**Selecting from crystals of space group Fm-3m by bulk modulus**

Which of 9 crystals of space group Fm-3m has a bulk modulus of 173.7 GPa, within 6.0 GPa? We calculated the bulk modulus with SevenNet-l3i5 in SevenNet 0.13.0, one candidate at a time. The table below lists the volume per atom of each candidate from earlier calculations.

| candidate | volume per atom (Å³) |
|---|---|
| Rb2WCl6 | 30.18 |
| SrCaSn2Se6 | 29.41 |
| Ca2TiMnO6 | 11.28 |
| Rb2KCrF6 | 18.24 |
| Cs2WCl6 | 32.90 |
| CaSn2PbO6 | 13.75 |
| K2WCl6 | 28.36 |
| La2TiZnO6 | 12.44 |
| Sc6In2O | 20.23 |

The choice of candidates followed a trend from earlier results for crystals of space group Fm-3m. In these, the bulk modulus mostly falls as the volume per atom rises. For K2WCl6, the first candidate, the bulk modulus is 11.2 GPa. The value is too low. The next candidate, Ca2TiMnO6, has a smaller volume per atom of 11.28 Å³ and gives 169.8 GPa. It is therefore the crystal we were looking for. The search took two runs.